# A target band gap among crystals of space group Cm that contain germanium

Among 10 crystals of space group Cm that contain germanium, we look for one with a band gap of 1.0 eV, to within 0.1 eV. Each candidate is calculated in turn, with HSE06@PBE in GPAW. Before these calculations, the crystal structures were relaxed with a different method, PBEsol.

Each candidate's mean atomic mass is known in advance, and the table lists it.

| candidate | mean atomic mass (u) |
|---|---|
| Zr2HfSi2GeN8 | 43 |
| Ge2SnTe3 | 108 |
| CaGe2Sn3O6 | 53 |
| Zn3In2GeO8 | 45 |
| Si7Ge | 34 |
| HfGeSn2As4 | 99 |
| Si3Ge5 | 56 |
| GeB12C2 | 15 |
| Ge5Te2Se2S | 81 |
| Ge2SnC3 | 50 |

The choice is guided by earlier results for crystals of space group Cm that contain germanium, in which those with a higher mean atomic mass mostly have a smaller band gap. Our first calculation, for Zn3In2GeO8, gives 2.6 eV. The value is too high. Going to a higher mean atomic mass, the next candidate is HfGeSn2As4 at 99 u, giving 0.7 eV. By a linear estimate, the target should sit at a mean atomic mass near 90 u. So we try Ge5Te2Se2S, whose mean atomic mass of 81 u is closest, and obtain 0.5 eV. The rule of thumb fails for Ge5Te2Se2S, whose result moves away from the target. The mean atomic mass is not everything, so the search goes on. Since the result is below the target, we pick Si3Ge5, with a lower mean atomic mass of 56 u. Result: 1.0 eV. This is the crystal we were looking for, found after four runs.